Crystals of three elements: search by volume per atom

Among 14 crystals of three elements, a crystal is sought whose volume per atom is 15.8 Å³ ± 1.0 Å³. Candidates are calculated one by one with revPBE+D3(BJ) in SIESTA 5.4.2.

Values of mean atomic mass, already known for all candidates, are as follows.

```
candidate         mean atomic mass (u)
CdHg2Te3 (Imm2)                 149.40
CsGeI3 (P4/mbm)                 117.25
ZnPb3O4 (P4mm)                   93.87
In3AsP2 (P3m1)                   80.22
Mg3CdS4 (P-43m)                  39.20
GaInP2 (R3m)                     61.62
Na2CO3 (C2/m)                    17.66
CsPbI3 (P4/mbm)                 144.16
H4NF (P6_3mc)                     6.17
Mg3CdSe4 (P-43m)                 62.65
ZnSiN2 (Pna2_1)                  30.37
Cd2SeS (Cm)                      83.96
Mg4As2Se (P-6m2)                 46.58
K2Na3F5 (R-3m)                   24.22
```

In earlier results for crystals of three elements, the volume per atom mostly rises with the mean atomic mass: a higher mean atomic mass goes with a larger volume per atom. The candidates are chosen accordingly.

The first candidate is Na2CO3, with a volume per atom of 11.4 Å³. Since the value lies below the target, Mg3CdS4 is chosen for its higher mean atomic mass of 39.20 u. It yields 22.8 Å³. A linear estimate gives about 25.97 u for the mean atomic mass required. Among the candidates not yet calculated, K2Na3F5 is closest at 24.22 u. Its result is 15.3 Å³. With this result the crystal matches the target of 15.8 Å³ within the tolerance, and the search stops.